Goal: among 13 crystals that contain lead, find one whose effective electron mass is 0.476 mₑ within 0.020 mₑ. Method: GLLB-SC calculations in GPAW, one candidate after another. The structures used here are not relaxed with the same method. They were relaxed earlier with r2SCAN. Earlier calculations give the minimum direct gap of each candidate, as listed below.

```json
[
  {"candidate": "PbBrCl", "structure": "Cmmm", "minimum direct gap (eV)": 4.712},
  {"candidate": "HgPb3Se2S2", "structure": "Cm", "minimum direct gap (eV)": 1.673},
  {"candidate": "MgPbSeS", "structure": "Pmm2", "minimum direct gap (eV)": 2.761},
  {"candidate": "Ga2PbTe4", "structure": "Cccm", "minimum direct gap (eV)": 1.502},
  {"candidate": "SiSnPb2As4", "structure": "I-4", "minimum direct gap (eV)": 0.731},
  {"candidate": "PbSe", "structure": "rock salt", "minimum direct gap (eV)": 1.006},
  {"candidate": "CdPbSe2", "structure": "P3m1", "minimum direct gap (eV)": 2.545},
  {"candidate": "HgPbSeS", "structure": "Pmm2", "minimum direct gap (eV)": 1.569},
  {"candidate": "Pb2TeS", "structure": "Pmm2", "minimum direct gap (eV)": 1.225},
  {"candidate": "Si2PbN4", "structure": "P2_1/m", "minimum direct gap (eV)": 2.136},
  {"candidate": "PbZrO3", "structure": "Amm2", "minimum direct gap (eV)": 5.033},
  {"candidate": "Zn5PbTe6", "structure": "P3m1", "minimum direct gap (eV)": 1.774},
  {"candidate": "BaZr2PbO6", "structure": "P4/mmm", "minimum direct gap (eV)": 6.124}
]
```

For crystals that contain lead, earlier results give a useful rule: when the minimum direct gap is larger, the effective electron mass is mostly larger too. The choice below follows this rule. First, HgPb3Se2S2 is calculated. The result is an effective electron mass of 0.345 mₑ. Too low. Following the rule of thumb, we pick CdPbSe2, with a larger minimum direct gap of 2.545 eV. The result is 0.402 mₑ. The value is short of the target, so a crystal with a larger minimum direct gap comes next. For MgPbSeS, with 2.761 eV, the result is 0.486 mₑ. The value is within the tolerance. This crystal is therefore the one sought, and the search ends after three runs.